Which share of Zn replaced by Hg gives ZnSe (wurtzite) a lattice parameter b of 7.382 Å, to within 0.030 Å? r2SCAN runs in the unnamed plane-wave code settle this. Runs are possible only at the following settings: 0, 25, 50, 75 and 100 %.

The first run, at 50 %, gives 7.269 Å. Since the value is too low and the direction is not yet known, the next run is at 0 %. It gives 6.926 Å. A linear estimate from the last two runs gives about 66 %. The next run uses the nearest setting, 75 %, and gives 7.397 Å. This lies within the tolerance of the target, so no further run is needed. Total: three runs.